The goal is a crystal with a maximum zone-centre phonon frequency without LO shift of 112 cm⁻¹. A deviation of up to 20 cm⁻¹ is accepted. There are 10 crystals of three elements to choose from. We calculate them one by one with PET-OMat-S in UPET 0.3.1. Earlier calculations give the volume per atom of each candidate. The table lists these values.

| candidate | structure | volume per atom (Å³) |
|---|---|---|
| Cu2AgBi | F-43m | 18.15 |
| Al2NiAg | C2/m | 14.62 |
| KSnF3 | cubic perovskite | 21.13 |
| TaMoN2 | P-3m1 | 10.46 |
| K6ZnTe4 | P6_3mc | 40.26 |
| ZrAlC2 | P4/mmm | 11.74 |
| Ta3WO8 | Pmmm | 12.23 |
| NiPt7Si8 | Pm | 14.94 |
| FeCoB | Amm2 | 8.87 |
| CrFeSb2 | P-3m1 | 18.84 |

Earlier results for crystals of three elements show that those with a larger volume per atom mostly have a lower maximum zone-centre phonon frequency without LO shift. This guides the choice of candidate.

The first candidate is CrFeSb2. Its maximum zone-centre phonon frequency without LO shift comes out at 226 cm⁻¹. This is too high. So a crystal with a larger volume per atom is next: KSnF3, with a volume per atom of 21.13 Å³. It gives 123 cm⁻¹. The crystal matches the target within the tolerance. The search ends.